Target: a density of 3.656 g/cm³ for AlP (zinc blende), to within 0.090 g/cm³. Variable: share of Al replaced by Ga. Calculations: PBE+D3(BJ), SIESTA. Calculations are available only at 0, 25, 50, 75 and 100 %.

The search begins at 100 % with a result of 4.072 g/cm³. Run 1 was placed at a boundary setting and returned a value above the target. All remaining candidates lie on one side of it. The next run, at 50 %, returned 3.213 g/cm³. A straight line through the last two runs reaches the target at about 76 %. The nearest available setting is 75 %, which gives 3.643 g/cm³. This meets the target within the tolerance. No further runs were made.